For TiSi3O8 (R3m), the strain along [1-100] under uniaxial stress is sought at which the band gap comes to 4.234 eV within 0.004 eV. The runs use PBE in SIESTA. The geometries used here had been relaxed with PBEsol. Calculations are available only at the following settings: -4.5, -3, -1.5 and 0 %.

At 0 %, the first run yields 4.247 eV.
Because the first setting lay at the limit of the range and the value came out too high, only one side is left to search. The run at -1.5 % gives 4.227 eV.
Neither -1.5 % nor 0 % gives a result within the tolerance, although the target of 4.234 eV lies between their results and no setting exists between them. The closer of the two is -1.5 %, with 4.227 eV. Linear interpolation puts the target near -1.0 %.